Using Quantum ESPRESSO with WC, we calculate the effective hole mass of 11 crystals of space group R3m one at a time, until one reaches 0.91 mₑ within 0.05 mₑ. Before these calculations, the crystal structures were relaxed with PBEsol.

For each candidate, the band gap from earlier calculations is as follows.

| candidate | band gap (eV) |
|---|---|
| K4HgAsP | 0.9 |
| InAlSb2 | 0.3 |
| ScInO3 | 2.2 |
| AlInAs2 | 0.4 |
| LuScO3 | 3.1 |
| Si4SnC5 | 0.7 |
| B12SbP | 2.6 |
| ScGaO3 | 2.1 |
| MgZnSe2 | 1.5 |
| MgScGaO4 | 3.2 |
| TiSiC2 | 1.2 |

Guiding the search is a trend seen earlier in crystals of space group R3m, whose members with a larger band gap mostly show a larger effective hole mass.

First up is AlInAs2: 0.09 mₑ.

The value lies below the target. Next is ScGaO3, whose band gap of 2.1 eV is larger, and it gives 0.65 mₑ.

A straight line through the last two results puts the target at a band gap of about 2.9 eV. Of the candidates left, LuScO3 comes nearest with 3.1 eV, and it gives 0.90 mₑ.

With this result, the crystal that was looked for is found after three runs.